TiCoSb (half-Heusler): setting the mean nearest-neighbour distance by share of Sb replaced by As

Target: a mean nearest-neighbour distance of 2.50 Å for TiCoSb (half-Heusler), within 0.01 Å. The setting varied is share of Sb replaced by As, and each run uses PBE in VASP 6.6.1. Only the following settings can be calculated: 0, 25, 50, 75 and 100 %.

The search starts at 100 %, which gives 2.43 Å. Too low at the first, end-of-range setting. That leaves settings on one side only. The next, 75 %, gives 2.44 Å. That moved towards the target but fell short. Going further, to 50 %, gives 2.48 Å. The last step went the right way but not far enough, so the next run is at 25 %. It gives 2.50 Å. The result is close enough to the target, and no further runs are needed.